I wanted to know at which biaxial strain in the (0001) plane the minimum direct gap of Na6BiP (R-3m) reaches 1.182 eV, within 0.006 eV. I answered this with calculations using mBJ in VASP. For the structures I relied on a prior relaxation with PBEsol. I can only run the calculation at the following settings: 0, +1.2, +2.4 and +3.6 %.

I started at +3.6 %, which gives 1.051 eV.

My first run used a setting at one end of the range, and its value came out too low. That leaves only the settings on one side, so I ran +2.4 % next. It gives 1.096 eV.

Taking the last two runs and joining them by a straight line gives about +0.1 % for the target. Running 0 %, the closest available, gives 1.180 eV.

That result lies close enough to the target of 1.182 eV, and the search stops after three runs.